## How I picked one of the crystals of two elements for its mean nearest-neighbour distance

I wanted to find, among 14 crystals of two elements, one with a mean nearest-neighbour distance of 2.665 Å give or take 0.040 Å. Each candidate was calculated in turn with SevenNet-0 in SevenNet 0.13.0. For each candidate I already had the mean atomic mass, shown in this table.

| candidate | structure | mean atomic mass (u) |
|---|---|---|
| Cu5Sn3 | P-6m2 | 84.2 |
| Y5Si3 | P6_3/mcm | 66.1 |
| ZrV2 | cubic Laves | 64.4 |
| Co3Rh | P-6m2 | 69.9 |
| NiSe | NiAs type | 68.8 |
| Si4C | Cm | 24.9 |
| GaSi | I-4m2 | 48.9 |
| NbN | zinc blende | 53.5 |
| Ni3Cu | Cmmm | 59.9 |
| Zn3Cu | P6_3/mmc | 64.9 |
| BaO2 | I4/mmm | 56.4 |
| Si7Sn | I-42m | 39.4 |
| AuSb2 | fluorite | 146.8 |
| CuPt | R-3m | 129.3 |

In earlier results for crystals of two elements, the ones with a higher mean atomic mass mostly had a larger mean nearest-neighbour distance, which is what I used here.

I started with NbN, which gives 2.074 Å. To bring the value up, CuPt is chosen for its higher mean atomic mass (129.3 u). Result: 2.669 Å. This is the one, and the search ends here.